**Screening lanthanum-doped crystals by change in volume per atom**

Which of 15 lanthanum-doped crystals has a change in volume per atom of −1.934 %, within 0.200 %? We calculate the change in volume per atom for one candidate at a time with PET-OMat-S in UPET 0.3.1. Earlier calculations give the distance to the site's neighbours of each candidate:

\begin{tabular}{lrrr}
\hline
candidate & crystal structure & defect & mean distance to neighbours (Å) \\
\hline
TiO2 & I4\_1/amd & La-doped, cell of 30 atoms & 2.30 \\
SrPtSi & P2\_13 & La-doped, cell of 24 atoms & 3.66 \\
Sr2ZrHfO6 & I4/m & La-doped, cell of 40 atoms & 2.65 \\
TiPtGe & half-Heusler & La-doped, cell of 24 atoms & 2.79 \\
MgHfTiO5 & C2/m & La-doped, cell of 48 atoms & 2.37 \\
Sr3HfTi2O9 & P4/mmm & La-doped, cell of 30 atoms & 2.78 \\
Ba3Al3Ga2 & P6\_3/mmc & La-doped, cell of 32 atoms & 3.54 \\
Sr3AlO4F & I4/mcm & La-doped, cell of 36 atoms & 2.83 \\
Ac2ZnPb & Heusler & La-doped, cell of 32 atoms & 3.46 \\
MoN & P6\_3/mmc & La-doped, cell of 32 atoms & 2.41 \\
Sr2GeO4 & Ama2 & La-doped, cell of 28 atoms & 2.29 \\
ZrSiC2 & P6\_3mc & La-doped, cell of 32 atoms & 2.37 \\
Pa3Sb4 & I-43d & La-doped, cell of 28 atoms & 3.25 \\
ZrO2 & rutile & La-doped, cell of 24 atoms & 2.35 \\
CeO2 & fluorite & La-doped, cell of 24 atoms & 2.47 \\
\hline
\end{tabular}

Among lanthanum-doped crystals, those with a larger distance to the site's neighbours mostly have a smaller change in volume per atom, according to earlier results. The search follows this. Starting with La-doped ZrO2, we obtain 4.505 %. That is too high. So we take a crystal with a larger distance to the site's neighbours: La-doped Ba3Al3Ga2, at 3.54 Å. It gives −2.014 %. This crystal fits. No further candidate is needed.